## Selecting, from crystals that contain germanium, a crystal of given effective hole mass

Calculations with PBEsol in GPAW 26.7.0 are used to find, among 9 crystals that contain germanium, a crystal with an effective hole mass of 1.35 mₑ, within 0.07 mₑ. The candidates are treated one at a time.

The following table lists the minimum direct gap of the candidates, taken from earlier calculations.

| candidate | structure | minimum direct gap (eV) |
|---|---|---|
| TiPtGe | half-Heusler | 1.795 |
| SiGe2SnO8 | Immm | 1.928 |
| Sc2GeSe4 | I-4m2 | 0.577 |
| Mg4GeBr4 | P-43m | 0.631 |
| ZrGeO4 | Pmma | 2.597 |
| CsGeI2F | P4/mmm | 0.511 |
| HfTiGe2O8 | C2/m | 1.415 |
| Si3Ge5Sn2 | C2 | 0.618 |
| Si8GeSnC10 | Pm | 1.026 |

Among crystals that contain germanium, a larger minimum direct gap has generally been found to accompany a larger effective hole mass in earlier results. The selection of candidates is guided accordingly. The search begins with TiPtGe, for which the calculation gives 0.66 mₑ. This value is too low, so a crystal with a larger minimum direct gap is considered next: ZrGeO4, whose minimum direct gap is 2.597 eV. It gives 2.15 mₑ. Linear estimation from the two latest results indicates a minimum direct gap of about 2.166 eV. Of those remaining, SiGe2SnO8 (1.928 eV) is the nearest, and it gives 1.32 mₑ. This crystal is therefore the one that was sought, and the search ends after three runs.